# Screening crystals of space group P4/mmm that contain tin for a chosen volume per atom

Among 13 crystals of space group P4/mmm that contain tin, we are looking for one with a volume per atom of 22.2 Å³, within 0.8 Å³. We compute the volume per atom for one crystal after another, using PBEsol in VASP.

The mean atomic mass is known for each crystal on the list:

```
candidate   mean atomic mass (u)
Ba3Ti2SnO9                  51.4
BaCa2Sn3O9                  47.8
Hf2SnPbO6                   77.9
Mn6GeSnC2                   54.5
SnPb3Te4                   156.3
Re6GeSnC2                  133.3
K2GeSnCl6                   48.2
LuPtSn2                    151.9
TiSn3O6                     50.0
ZrGe2SnO6                   45.1
SnPb3Te3Se                 150.3
RbSn2PCl6                   56.7
ZnSnS2                      62.1
```

For crystals of space group P4/mmm that contain tin, earlier results suggest that a higher mean atomic mass mostly goes with a larger volume per atom. That tells us which candidate to try.

First up is Mn6GeSnC2, with a volume per atom of 10.9 Å³. This is below the target. The next crystal is Re6GeSnC2, whose mean atomic mass of 133.3 u is higher. It gives 13.7 Å³. With the value below the target, SnPb3Te4 is tried next for its higher mean atomic mass of 156.3 u. The result is 32.9 Å³. A straight line through the two latest results crosses the target at a mean atomic mass of about 143.5 u. So we pick SnPb3Te3Se, with 150.3 u, and get 31.6 Å³. Let's take stock after four runs. Going by the results so far and the rule we used to steer the search, the crystal we want should have a mean atomic mass between 133.3 u and 150.3 u. None of the candidates we haven't tried yet falls in that window, so the search ends here without a match. The closest we got was Re6GeSnC2, at 13.7 Å³.